**Which biaxial strain in the (001) plane gives NbSF2 (P4/mmm) the wanted density**

At which biaxial strain in the (001) plane does NbSF2 (P4/mmm) reach a density of 3.455 g/cm³, to within 0.020 g/cm³? This is settled by SevenNet-l3i5 calculations run in SevenNet 0.13.0. Runs can be done at -4.5, -3, -1.5 and 0 % only.

The search starts at 0 %, which gives 3.318 g/cm³. Because stretching a crystal usually lowers its density, a value that is too low means stepping toward −3 %. Result: 3.520 g/cm³.

Fitting a straight line to the last pair of runs points to about −2.0 %. At −1.5 %, the nearest setting on offer, the result is 3.416 g/cm³. Neither −3 % nor −1.5 % comes within tolerance of the target, although the two neighbours bracket 3.455 g/cm³. Of the two, −1.5 % is closer, at 3.416 g/cm³. By linear interpolation the target would sit at about −2.1 %.